Which of 9 crystals of two elements has a volume per atom of 23.6 Å³, within 0.3 Å³? The volume per atom is calculated with PBE in the unnamed plane-wave code for one candidate at a time.

The table lists the mean atomic mass of each candidate, known beforehand.

\begin{tabular}{lrr}
\hline
candidate & structure & mean atomic mass (u) \\
\hline
Hg2Ru & cubic Laves & 167.42 \\
Zr7O16 & P1 & 38.89 \\
PbO & Pnma & 111.60 \\
MgB12 & F-43m & 11.85 \\
Na2Os & P6\_3/mmc & 78.74 \\
PbF & R-3m & 113.10 \\
CaTa2 & P6\_3/mmc & 133.99 \\
ZnO & P4/nmm & 40.69 \\
Ti3Al & Fm-3m & 42.65 \\
\hline
\end{tabular}

For crystals of two elements, earlier results indicate that mean atomic masses and volumes per atom mostly rise together. Candidates are chosen accordingly.

1. Candidate 1, PbO: volume per atom 20.9 Å³.
2. That is too low. Next comes a crystal with a higher mean atomic mass: CaTa2, at 133.99 u. It gives 23.5 Å³.

This meets the target. Result: CaTa2, 23.5 Å³, after two runs.